For PbZrO3 (Pnma), the strain along [010] under uniaxial stress that gives a density of 8.241 g/cm³, within 0.006 g/cm³, is sought with PBEsol calculations in VASP. Runs can be made at 0, +1, +2 and +3 % and at no other settings.

Run one: 0 %, with 8.257 g/cm³. The current value is too high. As stretching a crystal usually lowers its density, the search steps to +2 % and obtains 8.199 g/cm³. The last two runs, joined by a straight line, point to about +0.6 %. +1 % is the closest available and gives 8.228 g/cm³. The search ends without a match. The target of 8.241 g/cm³ falls between the results for 0 % and +1 %, both outside tolerance. +1 % comes closest with 8.228 g/cm³, and linear interpolation puts the target at about +0.6 %.